The question is which of 11 crystals of space group P3m1 has a maximum zone-centre phonon frequency without LO shift of 370.8 cm⁻¹, within 10.0 cm⁻¹. The maximum zone-centre phonon frequency without LO shift is calculated with PBE+D3(BJ) in VASP, one candidate at a time.

Earlier calculations give the volume per atom of each candidate, as listed in the table below.

| candidate | volume per atom (Å³) |
|---|---|
| PtSnS4 | 20.49 |
| GdAlO3 | 12.31 |
| ZrTiS4 | 20.38 |
| W2Se3S | 19.21 |
| Zn2AsI | 27.07 |
| Ga4TeSe3 | 25.72 |
| Ga4TeSeS2 | 24.15 |
| SiSeS | 19.29 |
| ZnSnO2 | 15.35 |
| GaInSeS | 25.36 |
| Pb2I3Br | 40.26 |

For crystals of space group P3m1, earlier calculations indicate that where the volume per atom is larger, the maximum zone-centre phonon frequency without LO shift is mostly lower. This trend steers the search.

The calculation for Ga4TeSe3, the first candidate, yields a maximum zone-centre phonon frequency without LO shift of 296.1 cm⁻¹.

The value is too low, which points to a smaller volume per atom. The next choice, PtSnS4 at 20.49 Å³, yields 353.3 cm⁻¹.

Following a straight line through the last two results, the target should lie at a volume per atom of about 18.89 Å³. The nearest candidate still available is W2Se3S, with 19.21 Å³, and it gives 412.0 cm⁻¹.

Since the result lies above the target, the next candidate should have a larger volume per atom. The crystal ZrTiS4, with 20.38 Å³, gives 365.0 cm⁻¹.

This result lies within the tolerance, and the crystal is the one sought.